## Biaxial strain in the (0001) plane needed for a chosen in-plane stress in Y2O3 (R-3c)

This search uses PET-OMAD-S in UPET to find out at which biaxial strain in the (0001) plane the in-plane stress of Y2O3 (R-3c) comes to -4.8 GPa, within 0.5 GPa. For this, the options are -1.5, -0.75, +0.75 and +1.5 %, with nothing outside that list.

The first run, at +0.75 %, gives 2.7 GPa. -0.75 % comes next, because the value is too high and more stretching needs more tensile stress. This run gives -2.6 GPa.

Using a straight line through the two latest runs, the estimate is about -1.37 %. The nearest setting available is -1.5 %. Result: -4.8 GPa. This is close enough to -4.8 GPa, and the search ends.